**Screening crystals of four elements by longitudinal speed of sound**

Which of 9 crystals of four elements reaches a longitudinal speed of sound of 6.19 km/s, within 0.10 km/s? We answer this with PET-MAD-S 1.6 in UPET 0.3.1, calculating one candidate at a time. Below, we list the mean atomic mass that is already known for each candidate.

| candidate | structure | mean atomic mass (u) |
|---|---|---|
| Al3Ga3AsP5 | P3m1 | 43.33 |
| Ti2PtIrSi4 | Pm | 74.42 |
| Zn3Cd2SeS4 | Cm | 62.82 |
| NaYTeSe | R3m | 79.62 |
| Be2Cd3Se4S | I-4m2 | 70.32 |
| Ga3In2As4N | R3m | 75.25 |
| Hf4TiC2N3 | R3m | 82.79 |
| CdHg4Se4S | Imm2 | 126.27 |
| ScAl2GaN4 | Pm | 28.08 |

For crystals of four elements, earlier results link a higher mean atomic mass to a lower longitudinal speed of sound in most cases, and the choice of the next candidate follows this trend.

For Be2Cd3Se4S, the first candidate, the calculation yields 4.24 km/s.

The result falls short of the target. We pick ScAl2GaN4, with a lower mean atomic mass of 28.08 u, and obtain 8.64 km/s.

The last two results, joined by a straight line, point to a mean atomic mass of about 51.60 u. Of the candidates left, Al3Ga3AsP5 lies closest with 43.33 u. It gives 6.39 km/s.

The result exceeds the target. We pick Zn3Cd2SeS4, with a higher mean atomic mass of 62.82 u, and obtain 4.60 km/s.

After four runs, the search stops with no crystal found. The results and the search rule place the mean atomic mass of the wanted crystal between 43.33 u and 62.82 u. No untried candidate lies in this interval. The nearest value comes from Al3Ga3AsP5, with 6.39 km/s.